Selecting from crystals of space group I-42d by minimum direct gap

The question here is which of the 9 crystals of space group I-42d comes to a minimum direct gap of 2.4 eV, to within 0.1 eV. Calculations are done one candidate at a time, with TM in VASP. For each candidate, the formation energy is already known from earlier calculations and is given here.

| candidate | formation energy (eV/atom) |
|---|---|
| ZnGeSb2 | 0.07 |
| GeS2 | -0.43 |
| CaSiAs2 | -0.60 |
| GaAgTe2 | -0.18 |
| LiInS2 | -1.01 |
| ZnGeP2 | -0.15 |
| SrSiAs2 | -0.66 |
| ZnGeAs2 | -0.10 |
| MgSiAs2 | -0.30 |

Earlier results for crystals of space group I-42d show that those with a higher formation energy mostly have a smaller minimum direct gap, and this guided the choice of candidates.

The search begins with CaSiAs2, whose minimum direct gap comes out at 1.1 eV. The value is below the target, so LiInS2 is chosen for its lower formation energy of -1.01 eV/atom. Its result is 2.4 eV. The result lies within the tolerance, which makes this the crystal being looked for.